# Which biaxial strain in the (0001) plane gives MoSn3S8 (R-3m) the wanted density

At which biaxial strain in the (0001) plane does the density of MoSn3S8 (R-3m) reach 4.23 g/cm³, within 0.01 g/cm³? We answer this with PET-MAD-S 1.6 calculations in UPET. Runs are only possible at the settings -1.2, 0, +1.2 and +2.4 %.

We start at +1.2 % and obtain 4.07 g/cm³. Stretching a crystal usually lowers its density. With the value so far too low, the search continues at 0 %, which yields 4.15 g/cm³. A straight line through the last two runs reaches the target at about -1.2 %. The nearest available setting is -1.2 %, which gives 4.23 g/cm³. That is close enough to the target of 4.23 g/cm³, and no further runs are needed.